The biaxial strain in the (0001) plane at which SiC (P6_3mc) reaches a target effective hole mass

For SiC (P6_3mc), we search for the biaxial strain in the (0001) plane that gives an effective hole mass of 0.516 mₑ within 0.002 mₑ. The calculations use PBE in SIESTA. Only the settings 0, +0.5, +1 and +1.5 % are open to calculation.

The search begins at +0.5 %, where the result is 0.619 mₑ. The value is too high. With only one run we cannot tell the direction, so we try +1.5 % as well and obtain 0.510 mₑ. With the target between the values at +0.5 % and +1.5 %, we choose +1 % in between and get 0.516 mₑ. This is close enough to the target of 0.516 mₑ, which ends the search after three runs.